Which of the crystals of three elements had the wanted minimum direct gap

Which of 9 crystals of three elements had a minimum direct gap of 1.69 eV, within 0.07 eV? The minimum direct gap was calculated for one candidate at a time with PBEsol in Quantum ESPRESSO.

The table below shows the mean nearest-neighbour distance for every candidate, taken from earlier calculations.

| candidate | mean nearest-neighbour distance (Å) |
|---|---|
| Ga2BP3 (P3m1) | 2.16 |
| HfGe3O8 (Cmmm) | 1.92 |
| ZnBeSe2 (R3m) | 2.28 |
| NaIO3 (P2_13) | 1.95 |
| Si2SnC3 (Cmc2_1) | 1.93 |
| MgCd2S3 (I-4m2) | 2.49 |
| Al2GaN3 (I-4m2) | 1.90 |
| ScAgF4 (P4/mmm) | 2.16 |
| Sc2InN3 (P2_1/m) | 2.22 |

For crystals of three elements, earlier results suggested that a larger mean nearest-neighbour distance usually meant a smaller minimum direct gap, so the search followed that lead.

First came Al2GaN3, and its minimum direct gap turned out to be 3.13 eV.

The value was too high, pointing to a larger mean nearest-neighbour distance. The next candidate, MgCd2S3 with 2.49 Å, gave 1.61 eV.

The result fell short, so a crystal with a smaller mean nearest-neighbour distance came next. ZnBeSe2, at 2.28 Å, gave 2.23 eV.

That was where the search stopped. Both the earlier results and the guiding rule pointed to a mean nearest-neighbour distance between 2.28 Å and 2.49 Å, but none of the remaining candidates sat in that window. MgCd2S3 had come closest, at 1.61 eV.